The question here is which biaxial strain in the (001) plane gives GaIn3SbAs3 (Pmm2) a volume per atom of 28.801 Å³, to within 0.060 Å³. Calculations with r2SCAN, run in VASP, are used to answer it. Within this protocol, a run can be made at each of -1, 0, +1 and +2 %, and at no setting outside this list.

A first calculation at 0 % returns 28.633 Å³. So far the result is too low. It is known that stretching a crystal usually gives it more volume. The search therefore continues with +1 %, and the calculation returns 28.913 Å³. Settings 0 % and +1 % are adjacent, and their results enclose the target of 28.801 Å³. Both miss it by more than the tolerance. The best available choice is +1 %, which gives 28.913 Å³. A straight line between the two points crosses the target near +0.6 %.